Among 11 films that contain cadmium, one with a surface energy of 0.628 J/m² is sought. The tolerance is 0.020 J/m². Candidates are calculated one after the other with SevenNet-0 in SevenNet.

For each candidate, the mean nearest-neighbour distance is known from previous calculations. The table collects these values.

| candidate | crystal structure | film | mean nearest-neighbour distance (Å) |
|---|---|---|---|
| Cd2TeSe(100) | Pmn2_1 | 4.5 Å | 2.649 |
| ZnCd2HgO4(11-20) | P3m1 | 3.5 Å | 2.061 |
| Cd2As2O7(110) | C2/m | 10.9 Å | 1.815 |
| Mg3Zn2CdO6(10-10) | P31m | 10.0 Å | 1.967 |
| CdHg(11-20) | R-3m | 10.6 Å | 3.038 |
| Cd2SnO4(010) | Pbam | 10.0 Å | 2.129 |
| Mg4CdO5(010) | Immm | 8.8 Å | 2.139 |
| CdSiP2(11-20) | R3m | 7.8 Å | 2.280 |
| Mg2ZnCdS4(11-20) | R-3m | 9.2 Å | 2.457 |
| MgCd3Te2Se2(11-20) | P3m1 | 4.5 Å | 2.645 |
| MgCdTeS(11-20) | R3m | 8.6 Å | 2.528 |

Earlier results cover films that contain cadmium. In them, a lower surface energy usually accompanies a larger mean nearest-neighbour distance. That trend guides which candidate comes next. First candidate: Mg4CdO5(010). The calculation gives 0.662 J/m². That is too high. The next candidate has a larger mean nearest-neighbour distance. It is Mg2ZnCdS4(11-20), with a mean nearest-neighbour distance of 2.457 Å. It gives 0.631 J/m². The match is found. The search ends here, after two runs.